Here, 12 crystals of four elements are candidates, and the task is to find one whose Debye temperature is 280.73 K, within 10.00 K. Debye temperature is calculated for each in turn with MACE-MPA-0 in MACE.

The table lists the mean atomic mass of each candidate, which is already known.

| candidate | mean atomic mass (u) |
|---|---|
| Y2TaNbO8 (P1) | 48 |
| MgHgSn2As4 (I-4) | 95 |
| Al5SbAs5P (Cm) | 55 |
| Ba2ScCu3O7 (Pmmm) | 48 |
| NiCuAgSn (Pmn2_1) | 87 |
| HfTi2WO8 (Cm) | 49 |
| Ti5NbC2N2 (C2) | 38 |
| RbLaRu2O6 (P4/mmm) | 52 |
| SrTaRu2Si2 (P4mm) | 88 |
| SiGePbN4 (Pm) | 52 |
| Mg3BiAs2P (P-6m2) | 66 |
| AlAgSiS4 (I-4) | 42 |

The choice is guided by earlier results for crystals of four elements: those with a higher mean atomic mass mostly have a lower Debye temperature.

1. First, HfTi2WO8 is calculated, giving 373.93 K.
2. Since the result is too high, Mg3BiAs2P is chosen for its higher mean atomic mass (66 u). It gives 179.59 K.
3. Drawing a straight line through the last two results points to a mean atomic mass of about 57 u. Al5SbAs5P, with 55 u, is nearest among those left and gives 276.39 K.

This is within the tolerance of the target, so this crystal is the one sought.